Goal: a strain normal to the plane of 0.353 % for Si2GeO6 (C2), within 0.030 %, set by biaxial strain in the (001) plane. All runs are rigid-ion Morse calculations in LAMMPS. Permitted settings for the runs are -2, -1, +1 and +2 %. Intermediate values are not available.

A first calculation at +2 % yields -0.252 %. A crystal that is stretched in a plane usually gets thinner across it. As the value is too low, -1 % is the next setting to try. It gives 0.157 %. A linear estimate from the last two runs puts the target at about -2.4 %. The run at -2 %, the closest setting, gives 0.361 %. The result lies within the tolerance, and no further runs are needed.